This search covers 10 crystals of 5 elements. The goal is a formation energy of -2.8272 eV/atom within 0.1000 eV/atom, and candidates are calculated one after another using r2SCAN in the unnamed code.

From earlier calculations, the volume per atom of each candidate is already known:

| candidate | volume per atom (Å³) |
|---|---|
| Nb3Ir3Si2GeSn (Pm) | 17.3 |
| Mg2Zn2SiSnO8 (Imm2) | 10.5 |
| LaTiAlPbO6 (F-43m) | 11.5 |
| Al3GaSbAs2P (Pm) | 23.7 |
| Al3In3SbAs3P2 (P31m) | 25.6 |
| Y2Cu2SeSO2 (Imma) | 15.8 |
| SrAl3Ge3Pb2H3 (R3) | 19.6 |
| K4Na4I3ClO2 (Amm2) | 29.8 |
| ZnCu2SnSe2S2 (Fmm2) | 21.4 |
| MgZnAl2Ga2O8 (Imm2) | 9.9 |

We rely on a trend seen earlier for crystals of 5 elements: where the volume per atom is larger, the formation energy is mostly higher as well. This helps decide which candidate comes next. We start with Al3In3SbAs3P2. It gives -0.4462 eV/atom. That is above the target, so the next candidate should have a smaller volume per atom: LaTiAlPbO6, whose volume per atom is 11.5 Å³. It gives -3.0529 eV/atom. That is below the target, so the next candidate should have a larger volume per atom: Y2Cu2SeSO2, whose volume per atom is 15.8 Å³. It gives -2.2259 eV/atom. Based on the results so far and the rule used to guide the search, the crystal we want should have a volume per atom between 11.5 Å³ and 15.8 Å³. None of the remaining untried candidates falls in that range. The closest result was that of LaTiAlPbO6, at -3.0529 eV/atom.